### Search over biaxial strain in the (0001) plane for the volume per atom of Ga3In2Sb5 (R3m)

Calculations with PBE in VASP were used to find the biaxial strain in the (0001) plane at which the volume per atom of Ga3In2Sb5 (R3m) came to 32.07 Å³, to within 0.10 Å³. Runs were available for -2, -1, 0, +1 and +2 %, and only for these.

The run at 0 % came first and yielded 32.61 Å³.

It is known that stretching a crystal usually gives it more volume. With the value too high, -1 % was chosen next and gave 32.14 Å³. This lay close enough to 32.07 Å³, and the search was ended after two runs.